Search of crystals that contain caesium for a specified value of maximum zone-centre phonon frequency without LO shift

From a set of 10 crystals that contain caesium, a crystal with a maximum zone-centre phonon frequency without LO shift of 58.99 cm⁻¹ is sought, with a tolerance of 10.00 cm⁻¹. The maximum zone-centre phonon frequency without LO shift is computed for one candidate at a time using MACE-MPA-0 in MACE. The table below lists the previously calculated volume per atom for each of the candidates.

| candidate | structure | volume per atom (Å³) |
|---|---|---|
| CsI | CsCl type | 51.16 |
| CsMg4As2P | P4/mmm | 26.91 |
| CsV2P2 | I4/mmm | 22.42 |
| Cs4CaPb3Br12 | Im-3m | 42.44 |
| CsI | rock salt | 58.14 |
| CsGaSeO | Pmm2 | 26.18 |
| Cs2PdCl4 | P4/mmm | 39.79 |
| Cs2AlAuI6 | P4/mmm | 41.58 |
| CsScPBr | R3m | 30.86 |
| CsTiSeO | Pmm2 | 28.40 |

Among crystals that contain caesium, a larger volume per atom has mostly been found together with a lower maximum zone-centre phonon frequency without LO shift in earlier results, and the search is directed accordingly.

1. For CsScPBr, the first crystal considered, the calculation gives 265.16 cm⁻¹.
2. Being above the target, this result points to a crystal with a larger volume per atom. CsI (CsCl type), whose volume per atom is 51.16 Å³, gives 52.64 cm⁻¹.

The value agrees with the target of 58.99 cm⁻¹ within the tolerance, so this crystal is the one being looked for.